I looked for a crystal among 11 crystals of space group I4_1/amd that contain nitrogen with a density of 9.9 g/cm³, within 0.2 g/cm³, calculating the density for one candidate at a time with r2SCAN in VASP 6.6.1.

I used the already known mean atomic masses of the candidates, collected in the following table.

```
candidate	mean atomic mass (u)
LuInN2	79.45
Ta2CN	96.98
YInN2	57.94
YGaN2	46.66
Mo2N	68.64
HfZnN2	67.97
HfCdN2	79.73
ScInN2	46.95
CaHfN2	61.65
YAlN2	35.98
MgHfN2	57.70
```

For crystals of space group I4_1/amd that contain nitrogen, earlier calculations show that the density mostly rises with the mean atomic mass: a higher mean atomic mass usually comes with a higher density. This guided my choice.

The first candidate is YAlN2, whose density comes out as 5.0 g/cm³. The value is below the target. Moving to a higher mean atomic mass, I calculated HfZnN2, whose mean atomic mass is 67.97 u, and found 10.0 g/cm³. This crystal is therefore the one I was looking for.